Among 8 crystals that contain germanium, we search for one with a minimum direct gap of 1.24 eV, within 0.09 eV. Candidates are calculated one at a time with AM05 in Quantum ESPRESSO. All structures had been relaxed with PBE before these calculations. The table lists the known mean atomic mass of every candidate.

```
candidate  structure  mean atomic mass (u)
Si4Ge5Sn       I-4m2                    59
HfGeO4         P-4m2                    53
SiGeO4          Cmmm                    27
ZrHfGe2O6     P4/mmm                    51
SiGe            Pmma                    50
SiGeO4          R-3m                    27
La2GePbO6       I4/m                    65
Si5Ge6Sn          Cm                    58
```

The choice is guided by earlier results for crystals that contain germanium: where the mean atomic mass is higher, the minimum direct gap is mostly smaller. We start with ZrHfGe2O6, which gives 1.37 eV. The result is too high. Next is Si5Ge6Sn, whose mean atomic mass is higher (58 u), giving 0.30 eV. Linear estimation from the last two results suggests a mean atomic mass near 52 u. Among the remaining crystals, HfGeO4 with 53 u is closest and gives 0.96 eV. The search closes without a hit. Its rule and the data so far call for a mean atomic mass in the range 51 u to 53 u to reach 1.24 eV. No untried candidate lies in that range. The best result, from three runs, was 1.37 eV for ZrHfGe2O6.